### Finding a target change in volume per atom among gold-doped crystals that contain platinum

Starting from 13 gold-doped crystals that contain platinum, candidates were calculated one by one with EAM in LAMMPS 22 Jul 2025 to find one with a change in volume per atom of 1.248 %, within 0.040 %. The table below lists the distance to the site's neighbours of the candidates, taken from earlier calculations.

```
candidate     crystal structure                      defect  mean distance to neighbours (Å)
AlPt                      P2_13  Au-doped, cell of 64 atoms                           2.6874
Cu3Pt                Cu3Au type  Au-doped, cell of 32 atoms                           2.5805
CuPt7                     Fm-3m  Au-doped, cell of 32 atoms                           2.7530
PtMo3                     Pm-3n  Au-doped, cell of 32 atoms                           2.8329
FeNi6Pt                   Fm-3m  Au-doped, cell of 32 atoms                           2.5305
Fe6CoPt                  P4/mmm  Au-doped, cell of 32 atoms                           2.5006
AlPtMo6                    Pm-3  Au-doped, cell of 32 atoms                           2.8433
PdPt                       R-3m  Au-doped, cell of 32 atoms                           2.7692
Fe3Ni4Pd3Pt2               P2/m  Au-doped, cell of 24 atoms                           2.6389
CuPt                       R-3m  Au-doped, cell of 32 atoms                           2.6490
FeNiPt2                  P4/mmm  Au-doped, cell of 32 atoms                           2.6895
Pt                          hcp  Au-doped, cell of 36 atoms                           2.8001
NiPt                     P4/mmm  Au-doped, cell of 32 atoms                           2.6374
```

The choice of the next candidate was guided by earlier results for gold-doped crystals that contain platinum: in these, a larger distance to the site's neighbours was mostly found together with a smaller change in volume per atom. The first candidate was Au-doped NiPt, with a change in volume per atom of 0.627 %. This was too low, so a crystal with a smaller distance to the site's neighbours came next: Au-doped Fe6CoPt, with a distance to the site's neighbours of 2.5006 Å. It gave 1.228 %. This crystal satisfied the target within the tolerance, and no further candidates were checked.